To find the pressure for which the density of LiBr (rock salt) is 5.9 g/cm³ (within 0.1 g/cm³), I ran a series of PBE calculations in the unnamed code. Only -2, -1, 0, 1.8, 4.2, 9, 18, 30 and 45 GPa can be used as settings.

I started at 0 GPa, which gives 3.5 g/cm³.
At this point the result was too low. It is known that pressure raises the density, so the next run used 4.2 GPa and gave 3.9 g/cm³.
A linear estimate from the last two points gives about 25.2 GPa, so I chose the nearest available setting, 30 GPa. This yields 5.4 g/cm³.
Drawing a straight line through the two most recent results puts the target at roughly 38.6 GPa. The nearest setting I can use is 45 GPa. It gives 5.9 g/cm³.
The value is within the tolerance, so the search was complete after four runs.

I summarize every run from this section in the following table, in the order in which it was made.

| pressure (GPa) | density (g/cm³) |
|---|---|
| 0 | 3.5 |
| 4.2 | 3.9 |
| 30 | 5.4 |
| 45 | 5.9 |